We search 10 crystals of space group Pmn2_1 that contain selenium for a minimum optical phonon frequency of 124 cm⁻¹, within 4 cm⁻¹. Candidates are calculated one by one with PBEsol in GPAW. Each candidate's volume per atom, taken from earlier calculations:

```
candidate  volume per atom (Å³)
HgGeSe2                    23.4
OsTeSe                     20.4
FeSeS                      14.5
GaInSe2                    23.5
GaInSeS                    22.6
CdPbSe2                    26.2
RuTeSe                     20.1
MgZnSe2                    24.2
LiGaSeS                    21.7
FeTeSe                     18.1
```

In crystals of space group Pmn2_1 that contain selenium, a larger volume per atom tends to come with a lower minimum optical phonon frequency. Earlier results show this, and it steers the next pick.

1. We start with GaInSeS, which gives 44 cm⁻¹.
2. This lies below the target. We move to a smaller volume per atom and pick FeTeSe (18.1 Å³). It gives 124 cm⁻¹.

That matches the target of 124 cm⁻¹. The search ends here.